### Determination of the share of C replaced by B at which TiTa2NbC4 (P2/m) attains a specified lattice parameter c

A value of the share of C replaced by B is sought for which TiTa2NbC4 (P2/m) has a lattice parameter c of 5.4440 Å, within 0.0020 Å. The lattice parameter c is calculated with PET-OMAD-S using UPET. The available settings are restricted to 0, 6.25, 12.5 and 25 %.

The initial run is carried out at 0 % and gives 5.4032 Å.

The first run was made at an extreme of the available settings, and the value obtained was too low. Only the settings on one side therefore remain, and 6.25 % is taken next. It gives 5.4117 Å.

A straight line through the last two runs reaches the target at about 30.0 %. The nearest available setting, 25 %, gives 5.4445 Å.

The target of 5.4440 Å is thus reached within the tolerance, and the search ends here.